**Finding the pressure that gives SrAs2O6 (P-31m) a chosen minimum optical phonon frequency**

The task here is to find the pressure that brings the minimum optical phonon frequency of SrAs2O6 (P-31m) to 140.86 cm⁻¹, with a tolerance of 1.00 cm⁻¹. The answer comes from calculations with LDA using VASP 6.6.1. Calculations are available only at the following settings: 0, 2, 4 and 8 GPa.

The first run, at 0 GPa, gives 135.23 cm⁻¹.

Since the first run already sat at one end of the range of settings and its value was too low, the remaining candidates all lie on one side of it. Of these, 2 GPa comes next, and it gives 141.34 cm⁻¹.

That is close enough to 140.86 cm⁻¹, and the search stops after two runs.

If we interpolate between the runs, exactly 140.86 cm⁻¹ corresponds to about 1.84 GPa.